### The share of Ca replaced by Sr that gives Ca (fcc) a chosen lattice parameter a

For Ca (fcc), the lattice parameter a depends on share of Ca replaced by Sr. The aim is a value of 5.6856 Å, within 0.0200 Å. The calculations are done with PBEsol in Quantum ESPRESSO 7.5. The settings at which a calculation may be performed are restricted to 0, 25, 50, 75 and 100 %.

The first result is 5.5708 Å. It comes from the run at 25 %. Too low so far. One point cannot show the trend. The next run is at 0 %, and it gives 5.4550 Å.

A linear estimate puts the target near 50 %. The nearest setting available is 50 %. There the result is 5.6893 Å. The value is close enough to the target. No further runs are needed.